The minimum direct gap of Si3N4 (P6_3/m) is to reach 5.207 eV, within 0.007 eV, by choice of the pressure. Runs use r2SCAN in Quantum ESPRESSO. Geometries come from a prior relaxation with PBEsol. No settings other than 0, 3, 6 and 9 GPa are available for runs.

The first run, at 6 GPa, gives 5.296 eV. Too high, with no direction known from one run. A second run at 3 GPa yields 5.251 eV. By a straight line through the last two runs, the target lies near 0.1 GPa. At 0 GPa, the nearest available setting, the result is 5.203 eV. The result is within the tolerance, and the search stops.